Target maximum zone-centre phonon frequency without LO shift among crystals of space group P6_3/mmc

The aim is to find a crystal among 9 crystals of space group P6_3/mmc whose maximum zone-centre phonon frequency without LO shift is 316 cm⁻¹, accurate to 20 cm⁻¹. Candidates are run one at a time with PET-OMAD-S in UPET 0.3.1. We already have the mean atomic mass for all the candidates. It is given in the table below.

```
candidate  mean atomic mass (u)
SiGe3C2                      45
Ti2GaSi                      48
SrLiP                        42
GaInS3                       56
BaNiSe3                      87
KNbO2                        41
AlCuO2                       31
VZn3N3                       41
KNbS2                        49
```

In earlier work on crystals of space group P6_3/mmc, the maximum zone-centre phonon frequency without LO shift has generally been lower where the mean atomic mass is higher, so we pick candidates with that in mind.

We start with SrLiP, which gives 411 cm⁻¹. Since the value is too high, a crystal with a higher mean atomic mass comes next. That is KNbS2, at 49 u, and it yields 396 cm⁻¹. The linear estimate from the last two results is a mean atomic mass of about 86 u. The closest remaining candidate is BaNiSe3, at 87 u, which gives 253 cm⁻¹. This is below the target, so we move to a crystal with a lower mean atomic mass, namely GaInS3 (56 u), which gives 366 cm⁻¹. The search has ended without a match. Going by the results so far and the rule that guided the search, the crystal we are after should have a mean atomic mass between 56 u and 87 u, but none of the untried candidates falls in that range. The nearest result was for GaInS3, at 366 cm⁻¹.